Which of 11 crystals of space group P3m1 has a minimum direct gap of 1.859 eV, within 0.100 eV? To find out, the minimum direct gap is calculated for one candidate at a time with PBE in Quantum ESPRESSO 7.5. Each candidate's mean nearest-neighbour distance is available from earlier calculations, and the table that follows sets these values side by side.

<table>
<tr><th>candidate</th><th>mean nearest-neighbour distance (Å)</th></tr>
<tr><td>GaBP2</td><td>2.0890</td></tr>
<tr><td>ScGaInN3</td><td>2.2286</td></tr>
<tr><td>Zn2TeS</td><td>2.4442</td></tr>
<tr><td>K2NaNb3S9</td><td>2.4900</td></tr>
<tr><td>GeSiC2</td><td>1.9255</td></tr>
<tr><td>Cd3Se2S</td><td>2.6267</td></tr>
<tr><td>AlIn2P3</td><td>2.4724</td></tr>
<tr><td>LaScAl2O6</td><td>2.1006</td></tr>
<tr><td>NaLiS2</td><td>2.4689</td></tr>
<tr><td>SrLiLaHf3O9</td><td>2.1117</td></tr>
<tr><td>Si4SnC5</td><td>1.9083</td></tr>
</table>

Since earlier results for crystals of space group P3m1 show that a larger mean nearest-neighbour distance mostly goes with a smaller minimum direct gap, the mean nearest-neighbour distance of each candidate serves as a guide in choosing which one to try.

We start with Cd3Se2S, for which the calculation gives 0.525 eV. Since the value lies below the target, we turn to a crystal with a smaller mean nearest-neighbour distance, namely ScGaInN3 with 2.2286 Å, and obtain 1.577 eV. The linear estimate based on the two most recent results is a mean nearest-neighbour distance of about 2.1219 Å. SrLiLaHf3O9 comes closest among the remaining crystals, at 2.1117 Å, and gives 3.669 eV. The results gathered so far, read alongside the rule that steered the search, point to a mean nearest-neighbour distance somewhere between 2.1117 Å and 2.2286 Å for the crystal we are looking for. None of the remaining candidates lies in that range, so the search stops here. Of all the crystals computed, ScGaInN3 came nearest, at 1.577 eV.